Point defects in crystals that contain gallium: screening by defect formation energy

The defect formation energy of 16 point defects in crystals that contain gallium is calculated one by one with PBEsol in Quantum ESPRESSO 7.5 until one comes to 3.53 eV within 0.50 eV. The following values of outward shift of the neighbours come from earlier calculations on the candidates.

```
candidate,crystal structure,defect,mean outward shift of neighbours (Å)
AlGaIn2S6,R3,"In vacancy (site 2 of 2), cell of 29 atoms",-0.10
GaAu5,R32,"Au vacancy (next to 10 Au and 2 Ga), cell of 23 atoms",-0.07
Al2Ga3N5,Cm,"Ga vacancy (site 1 of 3), cell of 29 atoms",0.18
GaInN2,P-4m2,"Ga vacancy, cell of 31 atoms",0.32
MgGa2O4,spinel,"Mg vacancy, cell of 27 atoms",0.12
Ga2SbP,P3m1,"Ga vacancy (next to 3 P and 1 Sb), cell of 35 atoms",-0.19
AlGaAsP,Pmm2,"As-on-P antisite, cell of 32 atoms",0.07
Al2GaN3,P3m1,"Al vacancy (site 1 of 2), cell of 23 atoms",0.23
GaAlP2,R3m,"P vacancy (next to 1 Al and 3 Ga), +4.5% biaxial strain in the (0001) plane, cell of 27 atoms",-0.06
Al2GaInO6,Cm,"Al vacancy (4-fold site), cell of 29 atoms",0.29
GaP,R-3m,"P-on-Ga antisite, +0.75% biaxial strain in the (0001) plane, cell of 28 atoms",0.04
GaIn4As5,R3m,"As vacancy (site 4 of 5), cell of 29 atoms",-0.34
GaIn2As3,I-4m2,"Ga vacancy, cell of 29 atoms",-0.26
GaInO3,R-3,"Ga-on-In antisite, cell of 40 atoms",-0.11
Al3GaO6,R3,"Al vacancy (site 3 of 3), cell of 39 atoms",0.16
AlGaO3,R3,"Ga vacancy (6-fold site), cell of 39 atoms",0.10
```

Within point defects in crystals that contain gallium, earlier data link a larger outward shift of the neighbours with a higher defect formation energy in most cases. This guides the choice, and the rule is not applied beyond point defects in crystals that contain gallium.

The first candidate is the Mg vacancy in MgGa2O4, with a defect formation energy of 8.92 eV. Above target, so a smaller outward shift of the neighbours is needed. The Ga-on-In antisite in GaInO3, at -0.11 Å, gives -0.47 eV. By linear estimate from the last two results, the target lies near an outward shift of the neighbours of -0.01 Å. The closest remaining candidate, the P vacancy in GaAlP2 at -0.06 Å, gives 3.57 eV. With this result the crystal meets the target of 3.53 eV, after three runs in all.